## A target density among crystals of space group R32

The search covers 12 crystals of space group R32 and stops at one whose density is 5.443 g/cm³, within 0.200 g/cm³. Calculations use r2SCAN in VASP 6.6.1, one candidate per run. The known mean atomic mass of the candidates is as follows.

| candidate | mean atomic mass (u) |
|---|---|
| Mg5In | 39.39 |
| RbZn2BH2O3 | 30.78 |
| Sc5BN6 | 26.64 |
| RbZn2BCl2O3 | 38.44 |
| LaYSc2O6 | 41.37 |
| KBe2BO3F2 | 17.10 |
| NaLi3Ta4O12 | 47.98 |
| SrZrAl2O6 | 32.88 |
| GaAg3O3 | 63.05 |
| SrHfAl2O6 | 41.61 |
| CaZrAl2O6 | 28.13 |
| BaZrAl2O6 | 37.85 |

In crystals of space group R32, the density is mostly higher when the mean atomic mass is higher, as earlier results show. The search uses this trend to pick candidates.

Calculation of GaAg3O3 comes first and gives 6.954 g/cm³.

The result is too high, so the next candidate has a lower mean atomic mass: NaLi3Ta4O12, with 47.98 u. It gives 7.297 g/cm³.

The result for NaLi3Ta4O12 moved away from the target, against the rule of thumb, so mean atomic mass is not all that counts. The search continues. With the value too high, SrZrAl2O6 follows, with a lower mean atomic mass of 32.88 u. It yields 5.343 g/cm³.

With this value inside the tolerance, the crystal is the one sought, and the workflow finishes after three runs.